At which share of Sr replaced by Ca does the volume per atom of BaSr3Sb2O (I4mm) come to 30.907 Å³, within 0.200 Å³? This is determined below with PBEsol in the unnamed code. The settings considered here are restricted to 0, 33.3, 66.7 and 100 %.

The first run, at 66.7 %, yields 28.862 Å³. The value is too low. To determine which way the setting should be changed, a further run is performed at 33.3 %, which gives 30.186 Å³. From a straight line through the two most recent results, the target is expected at about 15 %. The run is made at 0 %, the nearest available setting, and gives 30.948 Å³. This lies within the tolerance, and the search was concluded after three runs.